## Matching a required density within a set of crystals of space group R-3

Let us find, among 10 crystals of space group R-3, one whose density is 3.002 g/cm³ within 0.200 g/cm³. We calculate the candidates one by one with PET-OMat-S in UPET.

To guide the choice, we use the mean atomic mass, which is known for all candidates:

\begin{tabular}{lr}
\hline
candidate & mean atomic mass (u) \\
\hline
Li6InAuS4 & 40.14 \\
NiPtF6 & 45.97 \\
Li3SbSe3 & 54.21 \\
Ba2Zr2Ge3O12 & 45.63 \\
La2AlFeO6 & 45.66 \\
CaLi3MnN3 & 19.73 \\
Li2IrWO6 & 48.59 \\
Cu2IrReN6 & 58.96 \\
CaLa2FeO6 & 46.97 \\
CsAlC2O6 & 27.99 \\
\hline
\end{tabular}

Earlier results for crystals of space group R-3 show that those with a higher mean atomic mass mostly have a higher density. We use this to guide the choice. The first candidate is Ba2Zr2Ge3O12. Its density comes out as 5.935 g/cm³. Since the result exceeds the target, the next candidate has a lower mean atomic mass. This is CsAlC2O6 (27.99 u), which gives 3.431 g/cm³. That's above the target. Next is CaLi3MnN3, whose mean atomic mass is lower at 19.73 u, and it gives 3.002 g/cm³. This crystal meets the target, and we have found it after three runs.